Matching a target density within a set of crystals of space group I4_1/amd that contain fluorine

Calculations with PBE in VASP, performed for one candidate at a time, were used to find which of 8 crystals of space group I4_1/amd that contain fluorine has a density of 7.27 g/cm³, within 0.10 g/cm³.

Known values of the mean atomic mass for all candidates are given in the following table.

| candidate | mean atomic mass (u) |
|---|---|
| ZnCdF4 | 42.30 |
| ZnHgF4 | 56.99 |
| LiCoF4 | 23.64 |
| LiFeF4 | 23.13 |
| LiCrF4 | 22.49 |
| PdF2 | 48.14 |
| LiMnF4 | 22.98 |
| MgZnF4 | 27.61 |

The choice of the next candidate was based on earlier results for crystals of space group I4_1/amd that contain fluorine, in which a higher mean atomic mass mostly accompanies a higher density. Starting with MgZnF4, we obtain a density of 4.31 g/cm³. Next, ZnHgF4 was chosen for its higher mean atomic mass of 56.99 u, since the previous value was too low. It yields 7.31 g/cm³. This crystal is therefore the one sought, and the search ended after two runs.